Determination of the strain along [100] under uniaxial stress that sets the density of BiSI (Pnma)

This search looks for the strain along [100] under uniaxial stress that gives BiSI (Pnma) a density of 6.638 g/cm³, allowing 0.006 g/cm³. All runs are done in VASP 6.6.1 with rev-vdW-DF2. Only the settings -4.5, -3, -1.5 and 0 % are accessible to the calculations.

A first calculation at -1.5 % gives 6.689 g/cm³. So far the result is too high. It is known that stretching a crystal usually lowers its density. The next setting is therefore 0 %, and it yields 6.635 g/cm³. The result matches 6.638 g/cm³ within the tolerance. The search ends here.